Picking one of the crystals that contain thallium by its volume per atom

Our question: which of 11 crystals that contain thallium has a volume per atom of 16.46 Å³, within 0.50 Å³? We calculate the volume per atom for one candidate at a time, with PBE+U in VASP. The table below lists the mean atomic mass of each candidate. These values are already known.

```
candidate,mean atomic mass (u)
EuTl4Te3 (I4/mcm),169.0
NaMnTlO2 (P2_1/c),62.9
Tl2Co2Si2O7 (Ama2),53.4
Gd2In14Tl2Ru7 (Cmmm),121.5
TlNiO2 (P6_3/mmc),73.8
MgTl2FeF7 (Imma),56.5
VTl2I6O18 (P-1),55.9
EuTlPd (Pnma),154.3
CsMnTlO2 (C2/m),84.8
TlNiO3 (Pnma),62.2
MnTlGeO4 (Pnma),56.6
```

We can use a trend seen in crystals that contain thallium. Those with a higher mean atomic mass mostly have a larger volume per atom.

Our first calculation is for EuTl4Te3. It gives 34.46 Å³.

Above the target, so the next candidate should have a lower mean atomic mass. MnTlGeO4, at 56.6 u, gives 14.49 Å³.

A linear estimate from the last two results points to a mean atomic mass near 67.7 u. The closest remaining candidate is NaMnTlO2, with 62.9 u. Its result is 16.32 Å³.

That does it. NaMnTlO2 gives 16.32 Å³ and meets the target of 16.46 Å³, after three runs.